The aim was to find, among 9 crystals of four elements, a crystal with a longitudinal speed of sound of 4.0 km/s within 0.1 km/s. Calculations used PET-OMAD-S in UPET, one candidate after another. Earlier calculations provide the volume per atom for all candidates. The table lists them.

| candidate | structure | volume per atom (Å³) |
|---|---|---|
| ZrTa3Nb4N8 | P3m1 | 10.59 |
| ZrTi3Ni4Sn4 | P-43m | 17.33 |
| ZnCd2HgS4 | P-4m2 | 23.38 |
| Sc3GaInN5 | R3m | 11.08 |
| Ba2TiMoO6 | P4/mmm | 12.76 |
| HfTa2Nb2C5 | Imm2 | 11.20 |
| MgHg3Te2S2 | P3m1 | 29.03 |
| Al3In2Sb2N3 | Cm | 18.36 |
| AgSbSeS | R3m | 21.47 |

Among crystals of four elements, a larger volume per atom mostly goes with a lower longitudinal speed of sound, according to earlier results. This trend guided the search.

The first candidate is MgHg3Te2S2. Its longitudinal speed of sound is 3.1 km/s.

The result falls short of the target. ZnCd2HgS4, with its smaller volume per atom of 23.38 Å³, gives 4.0 km/s.

The result is within the tolerance, so the search ends with this crystal after two runs.